Thickness of a film with (110) faces required for a given surface energy in MgSiP2 (I-42d)

Target: surface energy of MgSiP2 (I-42d) equal to 0.764 J/m², within 0.007 J/m². The thickness of a film with (110) faces needed is found from r2SCAN calculations in the unnamed code. Runs are possible only at the following settings: 4.1, 8.1, 12.2 and 16.2 Å.

The first run is made at 16.2 Å. Result: 0.899 J/m². 8.1 Å was chosen next, because the first run, made at one end of the range, had given a value that was too high and left settings on only one side. It gave 0.895 J/m². Right direction, too short a step. A run further on, at 4.1 Å, gives 0.760 J/m². This meets the target of 0.764 J/m² within the tolerance. No further runs were made.